As2Se3 (C2/m): setting the minimum direct gap by means of number of layers

The aim is to find the number of layers at which the minimum direct gap of As2Se3 (C2/m) reaches 1.008 eV, within 0.010 eV. This is determined by calculations with HSE03 in the unnamed plane-wave code. The geometries were taken from an earlier relaxation carried out with PBE+D3(BJ). Calculations are available only at the following settings: 1, 2, 3 and 4 layers.

An initial calculation at 3 layers yields 1.047 eV.

The target has been exceeded. A second point is needed to determine the direction, so a run at 1 layer follows, giving 1.252 eV.

The direction of the last step was wrong. A run at 4 layers, on the opposite side, yields 1.010 eV.

This is sufficiently close to 1.008 eV, and the search concludes at this point.

The table below lists each of the runs described above in the sequence in which they were carried out.

```
layers	minimum direct gap (eV)
3	1.047
1	1.252
4	1.010
```